Goal: a net spin moment per atom of 1.190 μB, within 0.040 μB, among 12 crystals that contain yttrium. Method PBEsol, program VASP 6.6.1, one crystal per run.

Candidates with their mean nearest-neighbour distance, as calculated before:

| candidate | structure | mean nearest-neighbour distance (Å) |
|---|---|---|
| Y3CrO6 | P-62m | 2.04 |
| CaY2CrO6 | R-3 | 2.01 |
| CeLu2YO6 | R32 | 2.17 |
| GdYTe2 | P-6m2 | 3.08 |
| YFeO3 | cubic perovskite | 2.02 |
| YInCo2 | Pmma | 2.53 |
| Y2TiAlO6 | P4/mmm | 2.01 |
| Y2AlRuO6 | P4/mmm | 2.02 |
| CaY2FeO6 | R-3 | 1.99 |
| Ce2LuYO6 | P3m1 | 2.27 |
| ErYCdAg | F-43m | 3.15 |
| GdYPt2Sb2 | R3m | 2.83 |

The choice of candidates relies on earlier results for crystals that contain yttrium, in which a larger mean nearest-neighbour distance has mostly come with a larger net spin moment per atom.

First candidate: Ce2LuYO6. Net spin moment per atom: 0.200 μB. To bring the result up, GdYTe2 is calculated next, with a larger mean nearest-neighbour distance of 3.08 Å. It gives 2.095 μB. Above target, so smaller mean nearest-neighbour distance next: YInCo2, mean nearest-neighbour distance 2.53 Å, gives 0.532 μB. Linear estimate: mean nearest-neighbour distance about 2.76 Å. Closest remaining candidate GdYPt2Sb2 (2.83 Å): 1.167 μB. That meets the target of 1.190 μB, so this crystal is the one looked for. Stopped after four runs.